Calculations with PBE+D3(BJ), done in VASP, are used to find the biaxial strain in the (0001) plane at which the density of Bi3SbTe6 (R3m) comes to 7.631 g/cm³, within a tolerance of 0.020 g/cm³. For reference, the available settings are -3, -2, -1 and 0 %, and no others.

A first run is made at 0 %. The result is 7.601 g/cm³. The value so far is too low. Since stretching a crystal usually lowers its density, the next run moves to -2 %, which gives 7.757 g/cm³. With the target bracketed by -2 % and 0 %, the next setting is -1 %. It yields 7.682 g/cm³. The search stops here with no setting found. The target of 7.631 g/cm³ falls between the results for the neighbouring settings -1 % and 0 %, but both miss the tolerance. The closest result is 7.601 g/cm³, for 0 %. Between them, a straight line reaches the target at about -0.4 %.

The following table gathers these runs in the sequence in which they were performed.

| strain (%) | density (g/cm³) |
|---|---|
| 0 | 7.601 |
| -2 | 7.757 |
| -1 | 7.682 |